### Selecting from crystals that contain ruthenium by density of states near the Fermi level

The question is which of 12 crystals that contain ruthenium reaches a density of states near the Fermi level of 0.7 states/eV per atom, within 0.1 states/eV per atom. We answer it by calculating one candidate after the other with PBE in Quantum ESPRESSO. The atomic positions and cell shapes come from an earlier relaxation with PBEsol. The table below lists the mean atomic mass of each candidate, which is already known.

```
candidate                  mean atomic mass (u)
HfTiRuN3 (Imm2)                           61.57
Al5Rh4Ru (P4/m)                           64.76
RhRu (R-3m)                              101.99
CoIrRu2 (P-6m2)                          113.32
RuPbO3 (cubic perovskite)                 71.25
MnNiRuGe (F-43m)                          71.83
NiPtRuSi6 (Imm2)                          58.15
MnRu3 (P6_3/mmc)                          89.54
NiPtRu2 (C2/m)                           113.98
AgRu (Cmmm)                              104.47
Ta2RuW (P4/mmm)                          161.70
CuRu3 (P-6m2)                             91.69
```

Among crystals that contain ruthenium, a higher mean atomic mass has mostly gone together with a higher density of states near the Fermi level in earlier results, and this guides our choice.

The search opens with CoIrRu2. Its density of states near the Fermi level is 0.9 states/eV per atom. The value lies above the target. Moving to a lower mean atomic mass, we calculate RhRu, whose mean atomic mass is 101.99 u, and get 1.0 states/eV per atom. Here the rule of thumb fails: the result for RhRu moved away from the target. The mean atomic mass alone does not fix the outcome, and we keep searching. Since we are above the target, we choose a crystal with a lower mean atomic mass. MnNiRuGe, at 71.83 u, gives 0.7 states/eV per atom. This is the crystal we were looking for, and the search ends here after three runs.